Memo: strain along [100] under uniaxial stress needed to reach a target transverse strain for ZrSi2O6 (C222)

This memo reports a search for the strain along [100] under uniaxial stress at which ZrSi2O6 (C222) has a transverse strain of -0.73 %, to within 0.07 %. All runs use PBE in VASP. Only the following settings can be checked: -2, -1, +1 and +2 %.

At -1 %, the starting point, the result is 0.34 %.

So far the value is too high, and a crystal that is stretched in one direction usually shrinks across it. On that basis +1 % is next. Outcome: -0.35 %.

Drawing a straight line through the last two results puts the target near +2.1 %. At +2 %, the nearest setting available, the result is -0.69 %.

That is within tolerance of the target, so the search stops here.